### Reaching a chosen volume per atom in Ge (diamond) by adjusting the share of Ge replaced by Si

The target is a volume per atom of 21.061 Å³ (within 0.200 Å³) for Ge (diamond). Calculations with PET-MAD-S 1.6 in UPET locate the required share of Ge replaced by Si. We considered exclusively the values 0, 37.5, 50, 87.5 and 100 %.

The first run, at 0 %, gives 23.006 Å³. An initial calculation at the limit of the range gave a value above the target. Only settings in one direction are therefore left, and 50 % follows with 21.410 Å³. Since the previous step did not go far enough, 87.5 % is tried and returns 20.463 Å³. Since neither 50 % nor 87.5 % gives a result within the tolerance, no setting is found, even though these neighbours bracket the target of 21.061 Å³. The closest is 50 %, at 21.410 Å³. By linear interpolation, the target corresponds to about 64 %.

The table below collects every run reported here, ordered as carried out.

```
share replaced (%)  volume per atom (Å³)
0                                 23.006
50                                21.410
87.5                              20.463
```